### Search for the pressure that gives Sc (hcp) the wanted elastic constant C13

At which pressure does the elastic constant C13 of Sc (hcp) reach 35.23 GPa, within 0.80 GPa? This was determined with PBEsol calculations in Quantum ESPRESSO. Runs are restricted to 0, 2, 4 and 6 GPa.

Starting at 0 GPa, the calculation yields 29.71 GPa.
Here the opening run sat at a limit of the range and came out too low. The search therefore turns to the remaining side, where 4 GPa gives 39.97 GPa.
A linear estimate from the last two points puts the target near 2.2 GPa, so the next run is at 2 GPa, the closest available setting. It yields 34.78 GPa.
That is close enough to 35.23 GPa, and the search concludes after three runs.

Below, the complete set of runs described in this section is given in the sequence in which they were made.

| pressure (GPa) | C13 (GPa) |
|---|---|
| 0 | 29.71 |
| 4 | 39.97 |
| 2 | 34.78 |